The lattice parameter a of ScAl2GaN4 (Cm) was to be brought to 11.6613 Å, within 0.0100 Å, by choice of the pressure. The runs used PBEsol in CP2K. The set of settings was fixed in advance at 0, 2.5, 5, 7.5 and 10 GPa, so runs could be made at these values only.

At 0 GPa, the first run gave 11.7758 Å.

The value so far was too high. Since pressure usually shortens the lattice parameters, the next run used 5 GPa, which gave 11.6619 Å. The result fell within the tolerance, and no further runs were needed.